## Finding the biaxial strain in the (0001) plane that gives GeSiC2 (R3m) the bulk modulus we want

The question was at which biaxial strain in the (0001) plane the bulk modulus of GeSiC2 (R3m) reaches 161.24 GPa, within 2.00 GPa. I answered it with PBEsol calculations in Quantum ESPRESSO. For the setting itself, the options are limited to 0, +0.8, +1.6 and +2.4 %.

Starting at 0 %, the calculation gave 181.73 GPa.

After the first result came back too high at an end of the range, the search could only go one way. +0.8 % was next in line and returned 171.25 GPa.

Drawing a straight line through the last two results puts the target near +1.56 %, so I went to the closest setting, +1.6 %, and got 161.03 GPa.

This lands close enough to the target of 161.24 GPa, and the search ended after three runs.